The goal is a surface energy of 2.840 J/m², within 0.070 J/m². There are 9 films with (010) faces that contain molybdenum to choose from, and each is calculated with PBE in CP2K 2026.2 only when needed. Before starting, look at the mean nearest-neighbour distance of the candidates, which earlier calculations provide:

\begin{tabular}{lrrr}
\hline
candidate & crystal structure & film & mean nearest-neighbour distance (Å) \\
\hline
MoSiGe(010) & Cmmm & 8.1 Å & 2.5640 \\
WMoSi2Ge2(010) & Amm2 & 7.0 Å & 2.5546 \\
WMo2(010) & Fmmm & 11.2 Å & 2.6824 \\
CoMo2S4(010) & C2/m & 8.0 Å & 2.2836 \\
WMoO4(010) & Cmmm & 7.0 Å & 1.9450 \\
W3Mo2Si10(010) & Fmmm & 7.9 Å & 2.5511 \\
TiMo(010) & Cmmm & 7.0 Å & 2.6827 \\
NbMo5(010) & Cmmm & 6.7 Å & 2.7044 \\
WMo(010) & Imma & 6.7 Å & 2.6846 \\
\hline
\end{tabular}

To pick the next candidate, we use a trend seen in earlier results for films with (010) faces that contain molybdenum: a larger mean nearest-neighbour distance mostly comes with a higher surface energy.

Starting with WMoO4(010), the result is 1.141 J/m². The result is too low, so the search moves to a larger mean nearest-neighbour distance. For WMoSi2Ge2(010), with 2.5546 Å, the value is 1.915 J/m². Since the result is too low, we pick a crystal with a larger mean nearest-neighbour distance, namely NbMo5(010) (2.7044 Å), and get 2.800 J/m². The search among the candidates therefore ends with this crystal, whose result lies within the tolerance.